This study searches 10 crystals that contain selenium for a band gap of 0.33 eV within 0.03 eV. Each candidate is evaluated in turn with PBE+D3 as implemented in CP2K 2026.2. The crystal structures had previously been relaxed with PBE+D3(BJ).

The mean atomic mass, already known for every candidate, is listed below.

| candidate | mean atomic mass (u) |
|---|---|
| Ga2SeS (Cm) | 62.62 |
| Bi2Sb4Te3Se6 (C2/m) | 117.44 |
| GaInSe2 (P6_3mc) | 85.62 |
| Sb2Se3 (Pnma) | 96.09 |
| GaInSe2 (R3m) | 85.62 |
| SnSeICl (Cm) | 90.01 |
| In6Te2Se3S (Cm) | 101.09 |
| GaSe (P6_3/mmc) | 74.35 |
| Ga3InSe4 (Cm) | 79.98 |
| BiSb3Te3Se2S (Cm) | 114.71 |

Previous results for crystals that contain selenium reveal an inverse correlation: those with a higher mean atomic mass mostly exhibit a smaller band gap. This informs the order of evaluation.

The initial calculation, for Ga2SeS, returns a band gap of 1.12 eV. The result is above the target, so In6Te2Se3S, with a higher mean atomic mass of 101.09 u, is calculated next and gives 0.33 eV. As this matches the target within the tolerance, the crystal sought has been found and the search terminates.